Which of 9 crystals of space group Imm2 has a formation energy of -0.471 eV/atom, within 0.090 eV/atom? We calculate the formation energy for one candidate at a time with SevenNet-l3i5 in SevenNet 0.13.0.

Earlier calculations give the volume per atom of each candidate:

| candidate | volume per atom (Å³) |
|---|---|
| Al4Ag3AuO8 | 11.46 |
| YScAlN3 | 11.81 |
| SrCaZr2O6 | 13.96 |
| TiCoRuSi6 | 14.59 |
| YScGaN3 | 12.19 |
| Al3SbAs2 | 26.08 |
| YScInN3 | 13.19 |
| Ti4Al7Co | 15.33 |
| HfAl2PbO6 | 10.76 |

Earlier results on crystals of space group Imm2 show volume per atom and formation energy rising together in most cases. So a larger volume per atom points to a higher formation energy.

HfAl2PbO6 is tried first. Its formation energy is -2.598 eV/atom. That is too low. So we take a crystal with a larger volume per atom: Ti4Al7Co, at 15.33 Å³. It gives -0.453 eV/atom. This is the crystal we looked for.